We have been determining, by calculation with PBEsol in the unnamed code, which thickness of a film with (110) faces gives GaAlN2 (P4/mmm) a mean nearest-neighbour distance of 2.0532 Å to within 0.0010 Å. The set of settings we were able to run comprises 4.1, 8.3, 12.4 and 16.6 Å and nothing else.

The search opened with a run at 4.1 Å, which gave 2.0316 Å. After the first run, made at an extreme of the range, came out too low, the direction of the search was fixed, and the following run at 12.4 Å produced 2.0491 Å. The value moved toward the target but did not reach it, so we pushed on to 16.6 Å and obtained 2.0537 Å. Since this is within the tolerance, the search was complete.

The runs discussed in this report are summarised below, arranged in the order in which they were performed.

```
thickness (Å)  mean nearest-neighbour distance (Å)
4.1                                         2.0316
12.4                                        2.0491
16.6                                        2.0537
```